This section finds the pressure at which the volume per atom of AlIn2SbAs2 (P3m1) comes to 27.35 Å³, within 0.06 Å³, using calculations with LDA in CP2K. Calculations are available only at 0, 1, 2 and 3 GPa.

At 3 GPa, the first calculation gives 26.51 Å³. So far the value is too low. It is known that pressure lowers the volume per atom, and this points to 1 GPa as the next setting. The calculation there gives 27.33 Å³. The target is reached within the tolerance, and the search finishes here.